### Finding the pressure that gives H3C5 (P2_1/c) the wanted lattice parameter a

At which pressure does the lattice parameter a of H3C5 (P2_1/c) come to 8.9338 Å, within 0.0200 Å? We answer this with calculations using r2SCAN+D3(BJ) in the unnamed code. Calculations were possible only at 0, 2, 4 and 6 GPa.

Starting with 6 GPa, we get 8.8425 Å.

The value so far is too low. Since pressure usually shortens the lattice parameters, the next setting should lie on the side that corrects this, so we try 4 GPa, which gives 8.9275 Å.

The result is within the tolerance, so the search is complete after two runs in total.